## Finding a crystal with the wanted longitudinal speed of sound among crystals that contain caesium

Using MACE-MPA-0 in MACE, I went through 13 crystals that contain caesium one at a time to find one with a longitudinal speed of sound of 1.20 km/s, allowing 0.06 km/s.

Each candidate's mean atomic mass was known in advance and is given here.

| candidate | mean atomic mass (u) |
|---|---|
| Cs2NaCuO2 (C2/m) | 64 |
| Cs2AuPI6 (P4/mmm) | 126 |
| CsGeBr3 (cubic perovskite) | 89 |
| Cs4NaLi3Si2O8 (P1) | 42 |
| CsRb5Br2O2 (I4/mmm) | 75 |
| Cs2BrCl (P4/mmm) | 95 |
| CsLaNi4As4 (C2/m) | 81 |
| CsHg2 (cubic Laves) | 178 |
| CsRbAgAsCl6 (F-43m) | 61 |
| CsTe2Se6 (R-3m) | 96 |
| Cs2SnPbCl6 (P4/mmm) | 80 |
| CsTlI2Br (P4/mmm) | 134 |
| Cs2GaAuI6 (P4/mmm) | 129 |

For crystals that contain caesium, a higher mean atomic mass had mostly gone with a lower longitudinal speed of sound in earlier results. I chose candidates with that in mind. The search began with Cs2GaAuI6, for which I got 2.32 km/s. That was too high, so I took a crystal with a higher mean atomic mass next: CsHg2, with a mean atomic mass of 178 u. It gave 1.21 km/s. That was within the tolerance of the target, so this crystal was the one I was looking for.